The question in this part is which of 11 films that contain caesium has a surface energy of 0.25 J/m², within 0.01 J/m², where the surface energy is calculated for one candidate at a time with SevenNet-l3i5 in SevenNet 0.13.0. From earlier calculations, the mean nearest-neighbour distance is available for every candidate, as shown in the following table.

| candidate | crystal structure | film | mean nearest-neighbour distance (Å) |
|---|---|---|---|
| Cs2YAgF6(110) | Fm-3m | 6.6 Å | 2.3655 |
| Cs3K2AgSb2(11-20) | R-3m | 9.3 Å | 3.3339 |
| Cs2PtI3Cl3(11-20) | R3m | 8.0 Å | 2.7364 |
| CsRbGeF6(110) | F-43m | 6.4 Å | 2.0848 |
| CsIBr2(10-10) | R-3m | 14.8 Å | 2.9853 |
| CsNa2Bi(110) | Heusler | 8.6 Å | 3.4550 |
| Cs2O(11-20) | R-3m | 6.2 Å | 2.6520 |
| Cs3AlF6(110) | Fm-3m | 9.8 Å | 2.1889 |
| CsNaAu2(110) | P4/mmm | 5.6 Å | 3.0828 |
| CsTlI2(10-10) | P-3m1 | 9.0 Å | 3.4936 |
| CsC8(10-10) | P6/mmm | 4.3 Å | 1.4965 |

For films that contain caesium, earlier results indicate that a larger mean nearest-neighbour distance usually goes together with a lower surface energy. This helped in deciding which candidate to try.

Starting with CsNa2Bi(110), the surface energy comes out as 0.05 J/m².

As this is too low, a crystal with a smaller mean nearest-neighbour distance was needed, so Cs3K2AgSb2(11-20) (mean nearest-neighbour distance of 3.3339 Å) came next and gave 0.12 J/m².

A linear estimate from the last two results places the target near a mean nearest-neighbour distance of 3.1090 Å. Among the candidates left, CsNaAu2(110) is closest at 3.0828 Å, and its result is 0.12 J/m².

The result is too low, which points to a smaller mean nearest-neighbour distance. The next candidate is therefore CsIBr2(10-10), with a mean nearest-neighbour distance of 2.9853 Å, and it gives 0.04 J/m².

Against the rule of thumb, CsIBr2(10-10) moved the result further from the target, which shows that the mean nearest-neighbour distance alone does not decide the outcome, and the search goes on. Because the last result is too low, Cs2O(11-20) was taken next, as its mean nearest-neighbour distance of 2.6520 Å is smaller, and the calculation gives 0.25 J/m².

That is within the tolerance, which identifies this crystal as the one being searched for.